The aim is to find the biaxial strain in the (10-10) plane that brings the maximum zone-centre phonon frequency without LO shift of Al2AsP (P3m1) to 406.52 cm⁻¹ within 2.00 cm⁻¹, using GFN1-xTB calculations performed in tblite 0.8.0. The available runs are restricted to the settings -1.5, 0, +1.5 and +3 %.

The search starts at 0 %, where the result is 388.66 cm⁻¹.

The result lies below the target. To establish the direction, a second calculation is carried out at -1.5 %, which yields 406.37 cm⁻¹. The value is within the tolerance of the target, so the search stops here, after two runs in total.